On the share of In replaced by Ga required for a prescribed mean nearest-neighbour distance of ScIn3O6 (R3)

This section determines the share of In replaced by Ga at which the mean nearest-neighbour distance of ScIn3O6 (R3) equals 2.0515 Å to within 0.0060 Å, using WC calculations in GPAW 26.7.0. Within the present scheme, calculations are possible exclusively at 0, 33.3, 66.7 and 100 %.

At 66.7 %, the first calculation yields 1.9928 Å. This is too low, and a single run does not show in which direction to move. A second run is therefore made at 100 %, giving 1.9718 Å. The last step was in the wrong direction. A run on the other side, at 0 %, yields 2.1005 Å. Linear estimation from the last two results places the target near 38 %. The closest setting available is 33.3 %, where the value is 2.0508 Å. With this result inside the tolerance, the search ends.